**Locating a wanted density among crystals that contain iron**

To find a density of 5.952 g/cm³, within 0.300 g/cm³, among 11 crystals that contain iron, we evaluate the candidates one at a time with PBE in Quantum ESPRESSO 7.5. We already know the mean atomic mass of every candidate and list it below.

| candidate | structure | mean atomic mass (u) |
|---|---|---|
| MnFeAs | P4/nmm | 61.90 |
| Al3FeNi3Cu | P4mm | 47.05 |
| Sr2FeOsO6 | Fm-3m | 51.73 |
| FeCo2 | CdI2 type | 57.90 |
| FeNiCuPd | Pmm2 | 71.13 |
| GeFe2O4 | I-42m | 35.47 |
| FeO | rock salt | 35.92 |
| FeNiPdPt | Pmmm | 104.01 |
| AlFeNiPt | F-43m | 84.15 |
| MnFeNi4Pt2 | C2/m | 91.96 |
| LiFeP | P4/nmm | 31.25 |

Among crystals that contain iron, a higher mean atomic mass mostly goes with a higher density, as earlier results show. The search uses this to pick candidates. The first candidate is MnFeNi4Pt2, and its density is 12.050 g/cm³. Too high, so we pick a crystal with a lower mean atomic mass. The choice is FeO, at 35.92 u, which gives 5.971 g/cm³. This crystal is the one the search looks for, so the search ends.